For W3MoS8 (Pmm2), the biaxial strain in the (010) plane is changed until the minimum direct gap is 1.667 eV, within 0.007 eV. All runs are done with GFN1-xTB in tblite 0.8.0. Only the values -1.5, -1, -0.5 and 0 % can be sampled in the calculations.

The search begins at 0 %, which gives 1.599 eV.

Run one used the outermost setting, and the value came out too low. The remaining settings are all on one side. The search moved to −1 %. This run gave 1.718 eV.

From a straight line through the last two points, the target lies at about −0.57 %. The run at −0.5 % gives 1.664 eV.

The value is within the tolerance. No further runs are needed. The search took three runs.

For reference, every run is listed below in the order it was made.

```
strain (%)  minimum direct gap (eV)
0                             1.599
−1                            1.718
−0.5                          1.664
```